Calculations with LDA in VASP 6.6.1 are used to find the biaxial strain in the (001) plane at which the density of Ta2O5 (C2/m) equals 8.053 g/cm³ to within 0.005 g/cm³. Within this work, runs are possible at -1.5, -1, -0.5 and 0 % and at no other settings.

With 0 % as the first setting, the result is 7.949 g/cm³. It is known that stretching a crystal usually lowers its density. With the present value too low, the next run therefore uses -1 %, which yields 8.017 g/cm³. According to a linear estimate from the last two runs, the target lies near -1.53 %. The closest available setting, -1.5 %, gives 8.052 g/cm³. With this value inside the tolerance, the search is complete after three runs.